## Finding a target density of states near the Fermi level among crystals that contain titanium

The task is to find which of 14 crystals that contain titanium has a density of states near the Fermi level of 0.85 states/eV per atom, within 0.03 states/eV per atom. We calculate the density of states near the Fermi level one candidate at a time with PBE in VASP.

Earlier calculations supply the volume per atom for every candidate. The table collects these values.

| candidate | structure | volume per atom (Å³) |
|---|---|---|
| TiPd2PtSi4 | Pm | 15.2 |
| Ti5CN4 | Immm | 9.7 |
| TiCr2Ge6 | C222 | 14.9 |
| TiTa2NbC4 | P2/m | 11.0 |
| TiAl6W | C2/m | 15.4 |
| TiCoNiSi6 | I4mm | 14.3 |
| Hf2TiC3 | P-3m1 | 11.8 |
| Ti2AlGa | Pmmm | 16.0 |
| HfTiC | R3m | 14.8 |
| CaTiPd4P4 | C2/m | 16.1 |
| TiSiN2 | R-3m | 8.7 |
| TiMoSi4 | F222 | 13.9 |
| TiRh | P4/mmm | 15.0 |
| TiAg3 | P4/mmm | 17.5 |

Earlier results show a trend within crystals that contain titanium. A larger volume per atom mostly comes with a higher density of states near the Fermi level, which points to the next candidate.

1. The first candidate is HfTiC, with a density of states near the Fermi level of 0.62 states/eV per atom.
2. Too low. The next choice is Ti2AlGa, with a larger volume per atom of 16.0 Å³, and it returns 0.84 states/eV per atom.

This crystal satisfies the target of 0.85 states/eV per atom within the tolerance, and the search closes after two runs.